Among 12 sheets that contain sulfur, we search for one with an electron affinity of 5.53 eV, within 0.09 eV, calculating each candidate in turn with r2SCAN in VASP. A prior relaxation with rev-vdW-DF2 fixes the crystal structures used here. Each candidate's band gap comes from earlier calculations and appears in the table below.

\begin{tabular}{lrr}
\hline
candidate & form & band gap (eV) \\
\hline
Sn2SeS & single layer & 1.455 \\
Pb3SO6 & 2 layers & 3.217 \\
WS2 & 2 layers & 1.575 \\
MoS2 & 3 layers & 1.234 \\
MnPtS4 & single layer & 0.949 \\
CrPS4 & 2 layers & 1.201 \\
Sc2Ge2S5 & 2 layers & 1.153 \\
CrSBr & 2 layers & 0.906 \\
CdSnP2S6 & single layer & 2.157 \\
ZrSeS & 2 layers & 0.915 \\
GeS & single layer & 1.930 \\
Ge2SeS & 3 layers & 1.304 \\
\hline
\end{tabular}

For sheets that contain sulfur, earlier results link the two properties in opposite directions: where the band gap is larger, the electron affinity is mostly smaller. That pattern steers the search.

The search starts with Sc2Ge2S5. Its electron affinity is 4.97 eV. That is too low, so we pick a crystal with a smaller band gap: CrSBr, with 0.906 eV. It gives 5.49 eV. This is the crystal the search is after, found after two runs.